Looking among 14 films that contain indium for a surface energy of 0.451 J/m² within 0.030 J/m². Surface energy is calculated for one candidate at a time, with PBE in VASP.

The table gives the mean nearest-neighbour distance of each candidate, taken from earlier calculations.

| candidate | crystal structure | film | mean nearest-neighbour distance (Å) |
|---|---|---|---|
| In2AsP(11-20) | P3m1 | 6.4 Å | 2.58 |
| AlInBiSb(11-20) | R3m | 9.2 Å | 2.76 |
| AlInBi2(11-20) | R-3m | 6.4 Å | 2.93 |
| InTe(100) | I4/mcm | 8.6 Å | 2.99 |
| AlIn4P5(100) | Imm2 | 6.2 Å | 2.48 |
| Ga4InP5(100) | Imm2 | 4.0 Å | 2.33 |
| ScInCdO4(11-20) | R3m | 3.5 Å | 2.07 |
| InPb(11-20) | R-3m | 7.0 Å | 3.28 |
| Al2InSb3(11-20) | P3m1 | 6.7 Å | 2.72 |
| Li3In(110) | Fm-3m | 9.4 Å | 2.83 |
| NaIn2(10-11) | P6/mmm | 11.1 Å | 3.11 |
| ZnInNiSb(11-20) | P3m1 | 8.5 Å | 2.55 |
| AgInTe2(100) | P-42_1m | 14.7 Å | 2.73 |
| InTl(10-10) | R-3m | 7.0 Å | 3.34 |

The choice is guided by earlier results for films that contain indium: where the mean nearest-neighbour distance is larger, the surface energy is mostly lower.

First candidate: ScInCdO4(11-20), surface energy 0.761 J/m². The result is too high, so ZnInNiSb(11-20) follows, its mean nearest-neighbour distance larger at 2.55 Å. Result 0.753 J/m². To bring the result down, InTe(100) was tried, having a larger mean nearest-neighbour distance of 2.99 Å. It gives 0.104 J/m². By a straight line through the last two points, the target lies near 2.75 Å in mean nearest-neighbour distance. AlInBiSb(11-20) (2.76 Å) is nearest and gives 0.354 J/m². The last two results, joined by a straight line, reach the target at a mean nearest-neighbour distance of approximately 2.67 Å. The next candidate is therefore Al2InSb3(11-20) (2.72 Å), giving 0.470 J/m². It is within tolerance, so this is the crystal sought.